The volume per atom of TaVO5 (P2_1/m) depends on the pressure, and r2SCAN runs in VASP 6.6.1 are used to find where it reaches 12.228 Å³, within 0.060 Å³. The workflow accepts 0, 5, 10 and 20 GPa as settings and no others.

Starting at 5 GPa, the run returns 12.551 Å³. The current value is too high. Since pressure lowers the volume per atom, the next run uses 10 GPa, which gives 12.264 Å³. The result matches the target 12.228 Å³ within the tolerance, so no further runs are needed.